A crystal with the wanted Young's modulus among crystals that contain hafnium

Question: which of 11 crystals that contain hafnium has a Young's modulus of 367.3 GPa, within 6.0 GPa? The Young's modulus is calculated for one candidate at a time, with PET-OMat-S in UPET. From previous calculations, the formation energy of each candidate is listed below.

```
candidate    structure  formation energy (eV/atom)
ZrHfIn6           I4mm                     -0.1510
LiHf2           I4/mmm                      0.1437
Hf5Se4            I4/m                     -0.9462
Hf2ZnC        P6_3/mmc                     -0.6095
Hf4AlGeC2        P-6m2                     -0.7924
HfFe2      cubic Laves                     -0.3197
HfTiSi           P-62m                     -0.7239
HfWSi             P3m1                      0.0428
HfTiCuAs3         Pmm2                     -0.5661
Hf5NbCN5          P3m1                     -1.5564
HfTaSi2         P4/mmm                     -0.3040
```

Guide for the choice: in earlier results for crystals that contain hafnium, a higher formation energy mostly comes with a lower Young's modulus.

First candidate: LiHf2, with a Young's modulus of 70.2 GPa. The result lies below the target. The next candidate therefore has a lower formation energy: Hf5NbCN5, at -1.5564 eV/atom, which gives 365.5 GPa. Hf5NbCN5 meets the target with 365.5 GPa, after two runs.